At which biaxial strain in the (010) plane does the minimum direct gap of WMo3S8 (Pmm2) reach 1.24 eV, within 0.02 eV? We answer this with calculations using rev-vdW-DF2 in VASP 6.6.1. We can only run the calculations at the following settings: 0, +1, +2 and +3 %. Values in between are not available.

Our first run is at 0 %. It gives 1.45 eV.

Here is what we know so far: the first run used the end of the range, and its value is too high. The remaining settings all lie on one side of it. Trying +1 % next, we get 1.41 eV.

The last step went the right way but not far enough, so we go further, to +2 %. This gives 1.24 eV.

Good, that lies within the tolerance of the target value. The search ends here.